# Choice of shear strain between [110] and [001] for a target phonon-limited hole mobility at 300 K in CdS (zinc blende)

Task: find the shear strain between [110] and [001] that brings the phonon-limited hole mobility at 300 K of CdS (zinc blende) to 40.4 cm²/(V s) (tolerance 0.6 cm²/(V s)). Method: r2SCAN, program: VASP. Mobilities combine HSE06 bands (VASP) with GGA electron–phonon couplings (Quantum ESPRESSO). Admissible settings: 0, +1.5, +3 and +4.5 %. No intermediate values can be computed.

First run: 0 %, result 29.6 cm²/(V s). The first run, made at the end of the available range, gave too low a value. This leaves the settings on one side only. Of these, +1.5 % is next, and it yields 33.1 cm²/(V s). Fitting a straight line to the last two runs gives roughly +4.6 %. The closest setting is +4.5 %, where the value is 40.6 cm²/(V s). The tolerance is met, so no further run is needed.